Goal: a formation energy of −2.0932 eV/atom, within 0.0900 eV/atom, among 10 crystals that contain zinc. Candidates are run singly with PBE in SIESTA. The volume per atom of each candidate is known from earlier calculations and is listed below.

| candidate | structure | volume per atom (Å³) |
|---|---|---|
| Zn2Hg3Te4Se | Imm2 | 31.72 |
| ZnGa2Pt | P-3m1 | 18.15 |
| Zn2CdAg | Heusler | 16.60 |
| ZnNi2O4 | spinel | 10.15 |
| V2ZnO4 | I4_1/amd | 10.74 |
| Na2ZnSiO4 | Pc | 12.98 |
| Hf4ZnAl4Ga2Ag | P-1 | 17.34 |
| La2ZnNiSe6 | R-3 | 23.65 |
| MgZnAl4O8 | F-43m | 9.82 |
| Zn2Ag | I4/mcm | 17.19 |

Earlier results for crystals that contain zinc show that those with a larger volume per atom mostly have a higher formation energy. This guides the choice of the next candidate.

Starting with Zn2Ag, the calculated formation energy is 0.1876 eV/atom. To bring the value down, MgZnAl4O8 (volume per atom 9.82 Å³, so smaller) is tried: −2.8196 eV/atom. The last two results, joined by a straight line, point to a volume per atom of about 11.60 Å³. Next is V2ZnO4 (10.74 Å³): −2.1507 eV/atom. The target is met within the tolerance, and this crystal ends the search.